We search 12 crystals that contain nitrogen for a transverse speed of sound of 5.74 km/s, allowing a deviation of 0.09 km/s. The calculations, one candidate at a time, use PET-OMAD-S in UPET. The table below lists the volume per atom of every candidate, taken from earlier calculations.

```
candidate   structure  volume per atom (Å³)
Y2Sc2GaN5         R3m                 12.02
Ti2CN          P4/mmm                  9.55
Sc3AlBN5           Cm                 10.31
TiMo5N6          C2/m                  9.73
Ta3NbCN3           Cm                 13.14
Sc2AlGaN4        P2/m                 10.01
Al6AsP2N3        P31m                 15.29
Y2Sc2AlN5        C2/m                 11.96
YSc3GaInN6         Cm                 11.70
Ga2In5N7          R3m                 14.34
ZrHfTi2N2        Amm2                 13.68
HfNb2CN2         P3m1                 11.01
```

For crystals that contain nitrogen, earlier results suggest that a larger volume per atom mostly goes with a lower transverse speed of sound. This trend helps us decide which candidate to try next.

1. As a first candidate we take Ta3NbCN3, which gives 2.18 km/s.
2. That falls short of the target, so we move to Ti2CN, which has a smaller volume per atom of 9.55 Å³. The calculation gives 5.78 km/s.

This is the crystal we wanted, found after two runs.